The aim was to find which of 10 antimony-doped crystals had a substitution energy of 4.6 eV, within 0.2 eV. The substitution energy was calculated with PBE+D3(BJ) in VASP for one candidate at a time.

Earlier calculations had already provided the change in volume per atom for each candidate, as shown below.

```
candidate  crystal structure                                                                defect  change in volume (%)
IrTe2              CdI2 type                                            Sb-doped, cell of 27 atoms                  -0.2
Hf3SeS5                 P3m1                                            Sb-doped, cell of 36 atoms                   1.2
TaWMo2Se8               P3m1                                            Sb-doped, cell of 36 atoms                   0.2
Mo2TeSe2S               P3m1  Sb-doped, +1.6% biaxial strain in the (0001) plane, cell of 24 atoms                  -0.3
Mo2Se3S                 P3m1                                            Sb-doped, cell of 36 atoms                   1.0
NbWSeS3                 P3m1                                            Sb-doped, cell of 24 atoms                   3.9
NbMoS4                 P-6m2                                            Sb-doped, cell of 24 atoms                   4.2
As4P                      Cm                                            Sb-doped, cell of 30 atoms                   1.7
TiS2               CdI2 type  Sb-doped, +1.5% biaxial strain in the (0001) plane, cell of 27 atoms                   0.6
Bi2TeSe2                R-3m                                            Sb-doped, cell of 35 atoms                  -0.9
```

Earlier work on antimony-doped crystals had shown a general tendency for a larger change in volume per atom to accompany a higher substitution energy, and the search followed this tendency.

The first calculation, for Sb-doped IrTe2, yielded 0.4 eV. To raise the result, a candidate with a larger change in volume per atom was selected, namely Sb-doped NbMoS4 (4.2 %). It gave 4.5 eV. This crystal matched the target of 4.6 eV, and the search ended after two runs.